Thickness of a film with (111) faces required for a target ionisation energy in K2S (antifluorite)

The thickness of a film with (111) faces that brings the ionisation energy of K2S (antifluorite) to 3.180 eV ± 0.004 eV is sought, using PBEsol in VASP. Permitted settings for the runs are 4.2, 8.5, 12.7 and 17 Å. Intermediate values are not available.

Run 1 is at 12.7 Å: 3.266 eV. Above target, direction unknown. Next run at 8.5 Å: 3.261 eV.

The trend is correct but the target is not reached. At 4.2 Å: 3.183 eV. This is close enough to 3.180 eV. The search is complete.